## Reaching a target band gap for Al2Ag2SeS3 (C2) by adjusting the biaxial strain in the (001) plane

We want the band gap of Al2Ag2SeS3 (C2) to equal 3.43 eV, within 0.01 eV. The setting we vary is the biaxial strain in the (001) plane. Each run is a GLLB-SC calculation in GPAW. Before these calculations, the structures were relaxed. The method used for that step was PBEsol. Only the following settings can be chosen for a run: -3, -1.5, 0, +1.5 and +3 %.

First we try −3 %. We obtain 3.50 eV.

The first run sat at one end of the range of settings, and its result came out too high. That leaves settings on one side only. The next run, at −1.5 %, gives 3.43 eV. We have hit the target within the tolerance. The search is over.